Using SIESTA with optB88-vdW, we search for the biaxial strain in the (0001) plane that gives Rh3Pb2S2 (R-3m) a volume per atom of 20.28 Å³, accepting any result within 0.04 Å³ of this value. Runs are available at -1.6, -0.8, 0, +0.8 and +1.6 % and at no other setting.

A first calculation at −0.8 % gives a value of 19.75 Å³.
As the current result is too low and stretching a crystal usually gives it more volume, the search continues on the side this indicates, with 0 %. That run gives 19.93 Å³.
Drawing a straight line through the two most recent results, we estimate that the target is reached near +1.56 %. We therefore run at +1.6 %, the closest available setting, and obtain 20.30 Å³.
With this value inside the tolerance, the search is complete after three runs.